For Y2TaNbO8 (P2), we searched for the pressure at which the lattice parameter a equals 5.1318 Å to within 0.0040 Å, using MACE-MPA-0+D3(BJ) as implemented in MACE. Only the settings 0, 4, 8 and 12 GPa are accessible in these calculations.

The first run, at 4 GPa, gives 5.0995 Å. At this point the value is too low. It is known that pressure usually shortens the lattice parameters. Following this, we chose 0 GPa, which gives 5.1306 Å. That result lies within the tolerance, so the search stops after two runs.